The task is to find the pressure at which CoPdO2 (R-3m) has a density of 7.788 g/cm³, within 0.020 g/cm³. The runs use PET-OMat-S in UPET 0.3.1. Runs can be made only at 0, 3, 6 and 12 GPa. Settings in between cannot be run.

First run: 6 GPa, giving 8.060 g/cm³.

Because pressure raises the density and the current value is too high, the next setting to try is 0 GPa. This yields 7.797 g/cm³. The target was 7.788 g/cm³. This result is within the tolerance, so the search ends.